At which share of Fe replaced by Ru does the lattice parameter a of MnFeAs (P-62m) reach 6.29 Å, within 0.02 Å? Calculations with SevenNet-l3i5 in SevenNet 0.13.0 answer this. A run can be set up at 0, 33.3, 66.7 and 100 %, but not at any other setting.

At 0 %, the first value is 6.26 Å. An end setting was tried first, and the value it gave lies below the target. The remaining candidates are therefore all on one side. 66.7 % is next and yields 6.41 Å. Between 0 % and 66.7 % the value passes the target. A run at 33.3 % in that range gives 6.34 Å. The search ends without a match. Between 0 % and 33.3 %, two adjacent settings, the result passes 6.29 Å, yet neither lands within the tolerance. 0 % comes closest, giving 6.26 Å. Interpolating linearly between them gives a setting of about 12 %.